The task is to find the biaxial strain in the (0001) plane at which the density of AgAu2Sn (P-6m2) reaches 11.64 g/cm³, within 0.02 g/cm³. Calculations with PBEsol in CP2K answer this. Calculations are available only at -0.8, 0, +0.8 and +1.6 %.

At +0.8 %, the first run gives 11.77 g/cm³. A result that is too high calls for a change of setting. The change is chosen because stretching a crystal usually lowers its density. +1.6 % is taken next. It yields 11.63 g/cm³. The target of 11.64 g/cm³ is reached within the tolerance. The search ends after two runs.